We want to find the biaxial strain in the (110) plane at which TiO2 (I4_1/amd) has a volume per atom of 11.881 Å³, give or take 0.010 Å³. To get there, we run RPBE in SIESTA 5.4.2. The runs are limited to -1, -0.5, 0, +0.5 and +1 %, with nothing in between.

At +0.5 %, the result is 11.982 Å³. So far the result is too high. The physics helps here: stretching a crystal usually gives it more volume. Following that, we pick -0.5 %, which comes out at 11.875 Å³.

This is close enough to 11.881 Å³, within the tolerance, so the search is done after two runs. Between the runs, exactly 11.881 Å³ would fall at approximately -0.444 %, by interpolation.